Finding a crystal with a chosen maximum gap near the Fermi level among point defects in crystals that contain silicon

Here we have 12 point defects in crystals that contain silicon, and we look for one with a maximum gap near the Fermi level of 1.3 eV, within 0.1 eV. The maximum gap near the Fermi level is calculated for one candidate at a time with GFN1-xTB in tblite. Each candidate's distance to the site's neighbours is known from earlier calculations, as shown in this table:

```
candidate,crystal structure,defect,mean distance to neighbours (Å)
Si2Ge,Cm,12.5% P,2.402
Si6SnC7,R3m,4.76% P,2.240
Si3SnC4,P3m1,"In-doped, cell of 32 atoms",2.172
Si5SnC6,Cm,"In-doped, cell of 36 atoms",2.246
Si3Ge7,R3m,"Ga-doped, cell of 30 atoms",2.546
SiGe5C6,P31m,20% Al,2.074
Si7Ge3,R3m,"Al-doped, cell of 30 atoms",2.495
SiC,Imm2,"25% N, −3% biaxial strain in the (110) plane",1.884
SiGe3C4,Cm,25% Sb,2.217
Si4GeC5,P3m1,"Bi-doped, cell of 40 atoms",2.228
SiGe2C3,Cm,"Sb-doped, cell of 36 atoms",2.326
SiGe,Cm,"Sb-doped, cell of 36 atoms",2.652
```

To choose well, we use what earlier results show for point defects in crystals that contain silicon, namely that a larger distance to the site's neighbours mostly comes with a smaller maximum gap near the Fermi level.

We start with Si2Ge with 12.5% P. Its maximum gap near the Fermi level comes out as 0.2 eV. We are below the target, which points to a smaller distance to the site's neighbours. The next candidate is SiGe5C6 with 20% Al, with a distance to the site's neighbours of 2.074 Å, and it gives 0.5 eV. The value is below the target. We move to a smaller distance to the site's neighbours and pick SiC with 25% N, with 1.884 Å, which gives 1.3 eV. This is the one we were after, with the target of 1.3 eV met, and the search ends after three runs.